## Target density within a group of crystals of three elements

Question: which of 12 crystals of three elements has a density of 7.6 g/cm³, within 0.3 g/cm³? The density is calculated with r2SCAN in VASP, one candidate at a time.

The mean atomic mass is known for all candidates and is given here.

| candidate | mean atomic mass (u) |
|---|---|
| Zn2GaPt (F-43m) | 98.9 |
| GaWP (C2) | 94.8 |
| VWB2 (Amm2) | 64.1 |
| ZrW3Si8 (Amm2) | 72.3 |
| NaTlO (P6_3mc) | 81.1 |
| Zn3MoN4 (P2_1) | 43.5 |
| Sr2NF (R-3m) | 52.1 |
| TiMoGe4 (P2/c) | 72.4 |
| Na5BrCl4 (R-3m) | 33.7 |
| CoW4P (P4/mcc) | 137.5 |
| TiTaN (P31m) | 80.9 |
| Cs3TaO8 (I-42m) | 59.0 |

For crystals of three elements, mean atomic mass and density mostly rise together: a higher mean atomic mass, a higher density. This guides which candidate comes next.

The search starts with CoW4P. The result is 16.4 g/cm³. Too high. Next is a crystal with a lower mean atomic mass, TiMoGe4 at 72.4 u. Result: 7.7 g/cm³. This is the crystal searched for. The search ends.